Which of these 12 crystals of space group Pmn2_1 has a Debye temperature of 246 K, within 10 K? To find out, we calculate the Debye temperature candidate by candidate, with MACE-MPA-0 in MACE.

The following table gives the volume per atom for each candidate, as obtained in earlier calculations.

```
candidate  volume per atom (Å³)
Ni2SiGe                    12.8
In2PCl                     25.7
Pt2SiGe                    16.0
Mo2AsP                     15.4
Nb2MnCrP2                  13.3
PdIrSi2                    14.7
Pd2SiGe                    15.5
ZnBi2O6                    14.1
Li3SbO4                    12.1
CuAg2Sn                    17.8
Ba2CdHgO4                  18.3
ScInN2                     15.4
```

Earlier results for crystals of space group Pmn2_1 show that those with a larger volume per atom mostly have a lower Debye temperature. We use this to guide the choice of candidates. For In2PCl, the first crystal we calculate, the Debye temperature is 224 K. That lies below the target, so we look for a smaller volume per atom. The choice is Ba2CdHgO4, whose volume per atom is 18.3 Å³, and the result is 248 K. That matches the target of 246 K, so this is the crystal we wanted, and the search is complete after two runs.